Choice of biaxial strain in the (001) plane for a target volume per atom of Zr2HfTiO8 (P2/m)

Runs with r2SCAN in the unnamed plane-wave code determine at which biaxial strain in the (001) plane the volume per atom of Zr2HfTiO8 (P2/m) comes to 12.25 Å³, within 0.01 Å³. The available settings are limited to -1, 0, +1 and +2 %.

Starting at 0 %, the result is 12.16 Å³.

Because stretching a crystal usually gives it more volume, a value that is too low points to the next setting, +2 %. It gives 12.34 Å³.

A linear estimate from the last two runs gives about +1.0 %. The closest setting available is +1 %, which yields 12.25 Å³.

The result meets the target of 12.25 Å³ within tolerance, so the search stops here, after three runs.

The table lists every run above in the order carried out.

```
strain (%)  volume per atom (Å³)
0                          12.16
2                          12.34
1                          12.25
```